There are 15 crystals of space group P3m1 to choose from. The aim is a minimum direct gap of 3.44 eV, within 0.20 eV. Candidates are calculated one after the other with G0W0@PBE in VASP 6.6.1. All structures had already been relaxed with PBE. This is a different method from the one used for the values. We know the mean atomic mass of each candidate in advance. The table shows these values.

| candidate | mean atomic mass (u) |
|---|---|
| Mg2PI | 52 |
| ZnBeO2 | 27 |
| GaAlSb2 | 85 |
| Si3SnC4 | 31 |
| Al2BN3 | 18 |
| ZnCd2Te2Se | 104 |
| TiC | 30 |
| ZnPbTeSe | 120 |
| CsAu3AsCl | 139 |
| ZrHfTiO6 | 46 |
| Cd2HgS3 | 87 |
| Mg3ZnO4 | 25 |
| MgCd3O4 | 53 |
| Al3InN4 | 31 |
| Al2GaBN4 | 24 |

Among crystals of space group P3m1, a higher mean atomic mass mostly goes with a smaller minimum direct gap. Earlier results show this. We use it to choose the next candidate.

Mg3ZnO4 is the first candidate. It gives a minimum direct gap of 3.86 eV.

The value is too high. We therefore choose a crystal with a higher mean atomic mass. That crystal is Si3SnC4, with 31 u. It gives 3.38 eV.

The result lies within the tolerance. So this is the crystal sought.